For SnF2 (P2_12_12_1), we search for the strain along [100] under uniaxial stress that brings the transverse strain to 0.55 %, accepting any result within 0.05 %. All runs use rev-vdW-DF2 in VASP. Runs are available at -2, -1, +1 and +2 % and at no other settings.

The search opens with a run at −1 %, which gives 0.27 %.
The value obtained so far is too low. Since a crystal that is stretched in one direction usually shrinks across it, the next run uses −2 %, which gives 0.53 %.
With this result inside the tolerance, we stop after two runs.